The target is a density of 5.164 g/cm³ for CsYHgSe3 (Cmcm), to within 0.040 g/cm³. The setting varied is share of Se replaced by S, and each run uses PBEsol in VASP 6.6.1. Of all possible settings, only 0, 16.7, 50, 83.3 and 100 % are covered by calculations.

A first calculation at 83.3 % returns 5.289 g/cm³. The result exceeds the target. To find the direction, a second run follows at 16.7 % and yields 5.895 g/cm³. Drawing a straight line through the two latest results puts the target near 97 %. At 100 %, the nearest setting, the result is 5.190 g/cm³. Here the result is close enough to 5.164 g/cm³ to fall within the tolerance, which ends the search.